Using rigid-ion Morse in LAMMPS 22 Jul 2025, we searched for the pressure at which the lattice parameter a of SnSiO4 (P2_1/c) equalled 5.2431 Å within 0.0030 Å. The available settings were 0, 2, 4 and 8 GPa, and no calculations were made between or beyond them.

A first run was made at 0 GPa. It gave 5.2935 Å.

The result so far was too high. Since pressure usually shortens the lattice parameters, the next run used 4 GPa, which gave 5.2678 Å.

Treating the last two results as lying on a straight line gave an estimate of about 7.8 GPa, so the next run was made at 8 GPa, yielding 5.2432 Å.

This fell within the tolerance, so the search was complete after three runs.